Search over biaxial strain in the (100) plane for HfSi2O6 (C222), target density 3.69 g/cm³ within 0.01 g/cm³, using PBEsol in VASP 6.6.1. The settings are limited to -2.4, -1.6, -0.8 and 0 %.

First run at -1.6 %: 3.66 g/cm³. Value too low. Because stretching a crystal usually lowers its density, the search moves to -2.4 %. Result: 3.69 g/cm³. This lies within tolerance. No further runs are needed.